For HfTiTa2Nb2C6 (P3m1), we look for the strain along [0001] under uniaxial stress that gives a density of 10.22 g/cm³ within 0.01 g/cm³, using PET-OMat-S calculations in UPET. The setup permits runs at -1.2, 0, +1.2 and +2.4 %. No intermediate or further settings enter the calculation.

At 0 %, the first calculation yields 10.33 g/cm³.

So far the value is too high. We know that stretching a crystal usually lowers its density. The next run therefore uses +1.2 % and returns 10.28 g/cm³.

From a linear estimate through the last two points, the target lies at about +2.6 %. At the nearest setting, +2.4 %, we find 10.22 g/cm³.

The value falls within the tolerance. We stop the search.